From 12 crystals of space group I4/mmm, find one with an effective electron mass of 0.168 mₑ, to within 0.020 mₑ. Candidates are calculated singly with PBEsol in VASP. From earlier calculations, the candidates have the minimum direct gaps shown in the table.

```
candidate	minimum direct gap (eV)
Ba5Se4O	1.35
Y3InN4	0.81
K6SeS2	2.25
NaAgO	1.43
Ba3Sc2O6	1.98
Li2PbSb2O7	1.11
Ba3Zr2O7	3.22
Y2In3N5	0.65
Zr4HfO10	3.42
Ca5Se4O	1.66
Sr5Se4O	1.74
Sc2GaN3	0.38
```

To choose the next candidate, use the trend seen earlier for crystals of space group I4/mmm: those with a larger minimum direct gap mostly have a larger effective electron mass.

1. Candidate one, Sr5Se4O, has an effective electron mass of 0.441 mₑ.
2. To bring the value down, Y2In3N5 is taken next, since its minimum direct gap is smaller (0.65 eV). The result is 0.173 mₑ.

The search therefore ends here, after two runs, with the crystal that reaches 0.168 mₑ.